This search looks for the pressure at which ZnSnTe2 (R-3m) has a Fermi velocity of 8.170 ×10⁵ m/s, within 0.050 ×10⁵ m/s. Each run uses PBEsol+D3(BJ) in VASP. The structures used here come from an earlier relaxation with PBEsol. Runs are available only at 0, 1, 2, 3 and 4 GPa.

Starting at 0 GPa, the calculation gives 7.914 ×10⁵ m/s. The starting setting was the most extreme one available. Its value fell short of the target. Settings on the far side do not exist, so the search moved the other way. With 2 GPa, the value is 8.397 ×10⁵ m/s.

A linear estimate from the last two runs puts the target near 1.1 GPa. The closest setting is 1 GPa, which gives 8.156 ×10⁵ m/s. The target of 8.170 ×10⁵ m/s is reached within the tolerance. The search ends here after three runs.